We searched for the pressure that brings the lattice parameter a of KAgBr2 (P-3m1) to 4.14 Å within 0.01 Å, calculating each setting with PBEsol in GPAW. Calculations are available only at 0, 1, 2 and 3 GPa, so the answer is limited to these settings.

Starting at 0 GPa, we obtain 4.23 Å. So far the result is too high. Because pressure usually shortens the lattice parameters, the search continued with 2 GPa and obtained 4.14 Å. With this the target of 4.14 Å is met within the tolerance, and the search is complete.